Can one of 11 crystals with the rock-salt structure reach a mean nearest-neighbour distance of 2.04 Å? A match within 0.04 Å counts. We test candidates one after another with r2SCAN+SOC, run in the unnamed plane-wave code.

Here are the candidates with their mean atomic mass, which is already known.

```
candidate  mean atomic mass (u)
PbSe                        143
InN                          64
NbN                          53
TiN                          31
NbC                          52
InP                          73
GaP                          50
ScN                          29
InAs                         95
VN                           32
InSb                        118
```

The choice follows a trend seen in earlier results for crystals with the rock-salt structure. In these crystals, the mean nearest-neighbour distance mostly rises with the mean atomic mass. A higher mean atomic mass usually means a larger mean nearest-neighbour distance.

We start with NbN. The result is 2.21 Å. To bring the value down, we need a lower mean atomic mass. VN has 32 u and gives 2.05 Å. That is close enough to 2.04 Å. The search among the crystals ends here.